## Finding the biaxial strain in the (0001) plane at which GaGe2SbTe5 (P3m1) reaches a target in-plane stress

For GaGe2SbTe5 (P3m1), the biaxial strain in the (0001) plane is sought at which the in-plane stress comes to 0.47 GPa, with a tolerance of 0.10 GPa. Each run is a rev-vdW-DF2 calculation in VASP. Calculations are available only at -1.6, -0.8, +0.8 and +1.6 %.

A first calculation at −1.6 % yields −1.17 GPa.

It is known that more stretching needs more tensile stress. Given a result that is too low, the search continued with +0.8 %, which gave 0.51 GPa. This meets the target 0.47 GPa within the tolerance, and no further run is needed.